**In-plane stress of HfNb2CN2 (P3m1) as a function of biaxial strain in the (11-20) plane**

The target is an in-plane stress of 5.310 GPa for HfNb2CN2 (P3m1), within 1.000 GPa. To find the biaxial strain in the (11-20) plane that gives it, runs with r2SCAN in VASP were made. For this search, the permitted settings are -2, -1, +1 and +2 % and no others.

The search begins at -1 %, which gives -5.811 GPa. It is known that more stretching needs more tensile stress. As the current value is too low, the next setting is +1 %, and it gives 5.210 GPa. That is close enough to 5.310 GPa, so the search stops after two runs.